## Electron affinity across films with (11-20) faces: looking for a match

Using SCAN in VASP, I compute the electron affinity of one candidate after another among 12 films with (11-20) faces until one is at 4.10 eV to within 0.10 eV. Geometries: relaxed earlier with PBE, then kept fixed for these calculations.

From earlier calculations I already have the band gap of each candidate:

| candidate | crystal structure | film | band gap (eV) |
|---|---|---|---|
| SiC(11-20) | P-6m2 | 10.8 Å | 0.806 |
| Al2SbAs(11-20) | R3m | 6.3 Å | 0.246 |
| CsNaCl2(11-20) | R-3m | 11.1 Å | 4.860 |
| ZnCdBrN(11-20) | R3m | 6.9 Å | 0.746 |
| LaLu2YO6(11-20) | – | 8 Å, Y at the surface | 3.126 |
| Cs6IClO2(11-20) | P-6m2 | 12.2 Å | 1.424 |
| GaInAsP(11-20) | R3m | 10.3 Å | 1.157 |
| AlN(11-20) | wurtzite | 7.8 Å | 3.173 |
| Al4GaP5(11-20) | R3m | 7.8 Å | 1.684 |
| ScGaN2(11-20) | P3m1 | 6.8 Å | 2.233 |
| CdSiN2(11-20) | R3m | 9.5 Å | 0.491 |
| Al2In3As4P(11-20) | R3m | 6.3 Å | 0.701 |

Previous results for films with (11-20) faces link a larger band gap with a smaller electron affinity in most cases, and I choose the next candidate with that in mind. Candidate 1 is Al2In3As4P(11-20). Result: 4.67 eV. Too high. I moved to GaInAsP(11-20), whose band gap is larger (1.157 eV), and got 4.07 eV. Good enough: this crystal meets the target, and it took two runs.